The aim here is to find the strain along [110] under uniaxial stress at which BP (zinc blende) attains a minimum optical phonon frequency of 799.91 cm⁻¹, to within 1.00 cm⁻¹. The answer comes from calculations with r2SCAN+D3(BJ)-ATM, run in the unnamed code. Calculations are available only at the following settings: -2, -1, +1 and +2 %.

An initial run is made at -1 %, and it gives 826.91 cm⁻¹. The value exceeds the target. Since one point alone gives no direction, a further run follows at -2 %, yielding 828.02 cm⁻¹. That moved away from the target. The search therefore turns to the opposite side, at +1 %, which yields 813.11 cm⁻¹. Direction correct, distance too short: the next run goes on to +2 % and gives 799.62 cm⁻¹. This meets the target within the tolerance, and four runs were needed in all. For exactly 799.91 cm⁻¹, interpolation between the runs gives a setting of about +1.98 %.